Candidates: 16 germanium-doped crystals. Wanted: a substitution energy of 3.3 eV, tolerance 0.2 eV. The substitution energy is computed candidate by candidate with PET-OMat-S+D3(BJ) in UPET.

The change in volume per atom of each candidate is known from earlier calculations. The table below lists them.

| candidate | crystal structure | defect | change in volume (%) |
|---|---|---|---|
| Ga2In2Se3S | P3m1 | Ge-doped, +1% biaxial strain in the (0001) plane, cell of 32 atoms | 0.24 |
| Al2TeSe | P3m1 | Ge-doped, cell of 32 atoms | -0.06 |
| Ga8Se7S | Cm | Ge-doped, cell of 32 atoms | -0.05 |
| Al2In2Sb3As | Pm | Ge-doped, cell of 32 atoms | 0.15 |
| WSe2 | P6_3/mmc | Ge-doped, cell of 54 atoms | 0.80 |
| BiSbS2I2 | Pmc2_1 | Ge-doped, cell of 24 atoms | -1.59 |
| LaGaO3 | R-3c | Ge-doped, cell of 30 atoms | -0.37 |
| TaNO | P2_1/c | Ge-doped, cell of 24 atoms | 5.87 |
| YSc2InN4 | Pmmm | Ge-doped, cell of 32 atoms | -1.72 |
| SiC | wurtzite | Ge-doped, cell of 36 atoms | 4.49 |
| Ga6SbAs5 | R3 | Ge-doped, cell of 24 atoms | 0.81 |
| Ga4InAs3P2 | R3m | Ge-doped, cell of 40 atoms | -1.06 |
| AlGaO3 | R3c | Ge-doped, cell of 40 atoms | -0.43 |
| AlN | P6_3/mmc | Ge-doped, cell of 32 atoms | 0.82 |
| Sb2Te2Se | R-3m | Ge-doped, cell of 35 atoms | -1.19 |
| ZrZnN2 | P3m1 | Ge-doped, cell of 36 atoms | 2.92 |

Known trend for germanium-doped crystals: change in volume per atom and substitution energy mostly rise together. The choice of candidates follows this. The first candidate is Ge-doped Al2In2Sb3As. Its substitution energy comes out as 0.9 eV. The value is too low, so the search moves to a larger change in volume per atom. Ge-doped ZrZnN2 has 2.92 %, and its result is 4.0 eV. The result is above the target. Ge-doped AlN has a smaller change in volume per atom (0.82 %) and is tried next. It gives 4.3 eV. Unexpected: Ge-doped AlN ends up further from the target. The change in volume per atom is not the whole story. The search continues. To bring the value down, a smaller change in volume per atom was needed. Ge-doped Ga2In2Se3S, at 0.24 %, was calculated and returned 1.1 eV. The two latest results on a straight line point to a change in volume per atom near 0.64 %. Of the remaining crystals, Ge-doped WSe2 is closest, with 0.80 %. It gives 3.4 eV. This is the crystal the search was for. The search ends.